Using r2SCAN in the unnamed code, we calculate the band gap of candidates from a set of 13 films that contain scandium, one at a time, until one lies within 0.100 eV of 1.042 eV. Here are the mean nearest-neighbour distances of the candidates, all from earlier calculations.

| candidate | crystal structure | film | mean nearest-neighbour distance (Å) |
|---|---|---|---|
| ScTlS2(11-20) | P6_3/mmc | 3.7 Å | 2.6170 |
| ScInN2(11-20) | P3m1 | 7.1 Å | 2.0598 |
| ScRh(110) | CsCl type | 13.5 Å | 2.7280 |
| Sc2TiSiO7(010) | Cm | 8.7 Å | 1.7683 |
| Sc2AlInN4(11-20) | R-3m | 6.3 Å | 2.0246 |
| YSc2N3(001) | Cmcm | 9.3 Å | 2.1999 |
| ScZrGa2Ge2(010) | Amm2 | 9.7 Å | 2.7410 |
| Sc3GaIn2N6(010) | C2/m | 4.8 Å | 2.1341 |
| ScInO3(0001) | R-3 | 14.2 Å | 2.0632 |
| Sc2Ge2Te4Se(010) | Cm | 8.6 Å | 2.7049 |
| ScNbC2(11-20) | R-3m | 4.8 Å | 2.1726 |
| YSc2Cu3O6(11-20) | – | 10 Å, Y at the surface | 1.8721 |
| Sc4AlN5(100) | I4/m | 13.9 Å | 2.0980 |

Within films that contain scandium, earlier results link the two properties. Crystals with a larger mean nearest-neighbour distance mostly have a smaller band gap, and we pick the next candidate with this in mind.

1. First we calculate Sc2TiSiO7(010) and get 4.360 eV.
2. To bring the result down, we choose ScTlS2(11-20), whose mean nearest-neighbour distance of 2.6170 Å is larger. Its result is 2.952 eV.
3. That is too high, so we move to a crystal with a larger mean nearest-neighbour distance: ScZrGa2Ge2(010), at 2.7410 Å. It gives 0.000 eV.
4. A linear estimate from the last two results points to a mean nearest-neighbour distance of roughly 2.6972 Å. The closest candidate left is Sc2Ge2Te4Se(010), at 2.7049 Å, which gives 1.129 eV.

With this result, the crystal we were after has been found.